## A target formation energy among crystals of space group Pmm2

The aim is to find, among 10 crystals of space group Pmm2, one with a formation energy of -0.40 eV/atom, within 0.04 eV/atom. Candidates are calculated one by one with r2SCAN in VASP.

Known values of the mean nearest-neighbour distance, from earlier calculations:

```
candidate	mean nearest-neighbour distance (Å)
Ag3Sb	2.919
TlW2BiO6	2.111
CsAlTeS	2.664
ZrHfNb2Si4	2.627
Mg2Cd2Te2SeS	2.612
NiPdSiGe	2.371
Ag3P	2.801
NiPdSi2	2.354
Al3GaSb4	2.689
Ag3As	2.873
```

In earlier results for crystals of space group Pmm2, mean nearest-neighbour distance and formation energy mostly rise together. A candidate with a larger mean nearest-neighbour distance is therefore expected to have a higher formation energy. The search starts with Ag3Sb, which gives 0.11 eV/atom. Too high. Next comes Al3GaSb4, with a smaller mean nearest-neighbour distance of 2.689 Å. Result: 0.09 eV/atom. Since the value is too high, NiPdSiGe is tried next for its smaller mean nearest-neighbour distance of 2.371 Å. It gives -0.28 eV/atom. Linear estimate: a mean nearest-neighbour distance of about 2.268 Å. Nearest remaining candidate: NiPdSi2, at 2.354 Å. Result: -0.39 eV/atom. This is the crystal that was looked for, so the search ends.